This search goes through 11 crystals that contain zirconium until one reaches a longitudinal speed of sound of 4.395 km/s within 0.100 km/s. Calculations use PET-OMAD-S in UPET, one candidate at a time. Earlier calculations give the following values of volume per atom for the candidates.

\begin{tabular}{lr}
\hline
candidate & volume per atom (Å³) \\
\hline
Zr2Nb4C3 (P-3m1) & 14.685 \\
ZrHf3Ga2 (Fmm2) & 19.274 \\
ZrSO (P2\_13) & 15.218 \\
Li2ZrF6 (P-31m) & 11.047 \\
ZrIrSi3 (I4mm) & 15.805 \\
PbZrO3 (cubic perovskite) & 14.187 \\
Zr2VB6 (R-3m) & 9.342 \\
ZrSnN2 (Ima2) & 16.958 \\
ZrNb3CN3 (Amm2) & 11.008 \\
Zr3TeSe3S2 (R3) & 25.031 \\
ZrMoSi2 (Pmmm) & 15.670 \\
\hline
\end{tabular}

In earlier results for crystals that contain zirconium, the longitudinal speed of sound is mostly lower where the volume per atom is larger. The search relies on this within these crystals.

For Li2ZrF6, the first candidate, the calculated longitudinal speed of sound is 5.404 km/s. Since the value is too high, we choose PbZrO3, whose volume per atom is larger at 14.187 Å³. The result is 5.672 km/s. This runs against the rule of thumb. The result for PbZrO3 lies further from the target, so the volume per atom does not tell the whole story. Since the value is too high, we choose ZrSnN2, whose volume per atom is larger at 16.958 Å³. The result is 4.342 km/s. It is the crystal that was looked for, found after three runs.